For W2MoSi6 (C222), we look for the strain along [001] under uniaxial stress that gives a maximum zone-centre phonon frequency without LO shift of 439.2 cm⁻¹ within 0.8 cm⁻¹. The maximum zone-centre phonon frequency without LO shift is calculated with PBEsol, using GPAW 26.7.0. Runs can be done at -1.5, -1, -0.5 and 0 %, and at no other setting.

Run 1 is at 0 % and gives 423.4 cm⁻¹.

The result of the first run, made at the edge of the range of settings, was below the target. This leaves settings on one side only. Of these, -1 % is run next, with the result 434.1 cm⁻¹.

A linear estimate from the last two runs puts the target near -1.48 %. We use the closest available setting, -1.5 %. It gives 439.7 cm⁻¹.

No further runs are needed, because this value is within the tolerance. In total, the search took three runs.